Target for LaIn2BiO6 (P-3m1): effective electron mass of 0.513 mₑ, tolerance 0.005 mₑ. The setting varied is biaxial strain in the (0001) plane. Calculations use PBEsol in GPAW. The grid of settings is fixed at -2.4, -1.6, -0.8 and 0 %, so every run has to use one of these.

Run 1: 0 %, result 0.580 mₑ. Run one sat at the edge of the available settings and came out too high. With one side left to search, −0.8 % is next. Result: 0.549 mₑ. A straight line through the last two runs reaches the target near −1.73 %. Nearest available setting −1.6 % gives 0.522 mₑ. Still short of the target. Further on, at −2.4 %: 0.497 mₑ. Result of the search: no setting fits. The neighbours −2.4 % and −1.6 % bracket 0.513 mₑ, but both lie outside the tolerance. Closest is −1.6 % with 0.522 mₑ. A straight line through both results crosses 0.513 mₑ at roughly −1.89 %.